A target effective electron mass among crystals that contain tin

We search 10 crystals that contain tin for an effective electron mass of 0.499 mₑ, with a tolerance of 0.010 mₑ. Candidates are calculated one by one using PBEsol in GPAW 26.7.0.

For each candidate the minimum direct gap is already known from previous calculations, as shown below.

```
candidate,minimum direct gap (eV)
CsSnI2Cl (Pmmm),1.595
Rb2SrSnIBr5 (Pmmm),1.128
Ge3SnO8 (C2/m),1.192
K4SnO4 (P-1),2.524
GeSnO4 (Pnc2),1.405
MgSn2O5 (Cmcm),2.107
GeSnO4 (C2),2.519
HfSn3O8 (C2/m),1.923
MgHgSnSe2S2 (C2),1.228
Ca2HfSnO6 (Fm-3m),3.673
```

Within crystals that contain tin, earlier results show that the effective electron mass is mostly larger when the minimum direct gap is larger. Candidates are chosen with this in mind. For Rb2SrSnIBr5, the first candidate, the calculation gives 0.244 mₑ. This is too low, so the next candidate has a larger minimum direct gap: MgSn2O5, with 2.107 eV. It gives 0.273 mₑ. The value is too low. GeSnO4 (C2), with a larger minimum direct gap of 2.519 eV, comes next and gives 0.500 mₑ. The search ends with this crystal, which meets the target after three runs.